## Searching crystals of space group R3m for a chosen band gap

The target is a band gap of 1.50 eV, within 0.07 eV, and the candidates are 11 crystals of space group R3m. Calculations with HSE06@PBE in GPAW 26.7.0 are run for one of them at a time. For the structures themselves we relied on a previous relaxation with PBEsol.

The mean atomic mass is already known for each candidate, as listed below.

```
candidate,mean atomic mass (u)
CaZnO2,34.36
Zn3CdSe3S,72.19
BaZnTeSe,102.32
Zr2AuIrSn2,134.84
ZnHgSeS,94.25
Mg4CdTe5,84.76
CsPbCl3,89.29
ZnPbS2,84.17
CdPbSe2,119.39
Na2Li2TeSe,44.41
ZrSi3GeSnN8,34.21
```

We are guided by earlier results for crystals of space group R3m, in which those with a higher mean atomic mass mostly show a smaller band gap.

Our first choice is Mg4CdTe5. The result is 2.47 eV.

We are above the target, so we move to a higher mean atomic mass and take Zr2AuIrSn2 (134.84 u). The result is 1.47 eV.

With this crystal the target of 1.50 eV is met, and the search ends after two runs.